The search described below seeks the biaxial strain in the (001) plane at which BiVO4 (I4_1/amd) has a density of 6.34 g/cm³, within 0.02 g/cm³, with every run done with r2SCAN in VASP. Runs are available at -2.4, -1.2, 0, +1.2 and +2.4 % and at no other settings, which means the setting in question can only be one of these.

The first run, at 0 %, gives 6.24 g/cm³. It is known that stretching a crystal usually lowers its density. With the current value too low, this pointed the search toward -1.2 %, and the run there gave 6.34 g/cm³. This satisfies the tolerance, and the search is complete.